# What biaxial strain in the (001) plane gives TiSn3Se7S (Pm) the refractive index at 589 nm we are after

The question was at which biaxial strain in the (001) plane the refractive index at 589 nm of TiSn3Se7S (Pm) reaches 3.514, to within 0.006. I've tried to answer it with rev-vdW-DF2 calculations in VASP. I should mention that I'm limited to -2.4, -1.6, -0.8 and 0 %, and runs at any other setting aren't possible.

The first run, at 0 %, gave 3.387. The opening run took the setting at one limit of the range and fell short. Every remaining candidate therefore lay on one side, and −1.6 % came next, giving 3.483.

A linear estimate from the last two points puts the target at roughly −2.12 %, so the next run was at −2.4 %, the closest available setting, giving 3.512. That falls within the tolerance, so no further runs were needed.

In case it's useful, here is the full set of runs, in the order they were done.

| strain (%) | refractive index at 589 nm |
|---|---|
| 0 | 3.387 |
| −1.6 | 3.483 |
| −2.4 | 3.512 |